For LiCo2Ge (Heusler), we look for the share of Co replaced by Ni that brings the volume per atom to 11.18 Å³, allowing a tolerance of 0.02 Å³. Each run is a PET-OMat-S calculation in UPET. Only the following settings can be computed: 0, 33.3, 50, 83.3 and 100 %.

At 100 %, the first calculation yields 11.37 Å³. Too high at the first, end-of-range setting. That leaves settings on one side only. The next, 50 %, gives 11.17 Å³. This is within the tolerance, so the search ends here. To hit 11.18 Å³ exactly, interpolation between the runs suggests a setting of about 52.5 %.